Goal: a density of 7.88 g/cm³ ± 0.01 g/cm³ for Ni4B3 (Pnma), by varying the biaxial strain in the (001) plane. Calculations: PET-MAD-S 1.6, UPET 0.3.1. Runs can be made at -3, -2, -1 and 0 % only.

The first run, at 0 %, gives 7.74 g/cm³. Value too low. Since stretching a crystal usually lowers its density, next: -1 %, giving 7.81 g/cm³. A linear estimate puts the target at about -2.0 %, so -2 % is next and gives 7.88 g/cm³. The target of 7.88 g/cm³ is met within the tolerance, and the search stops here.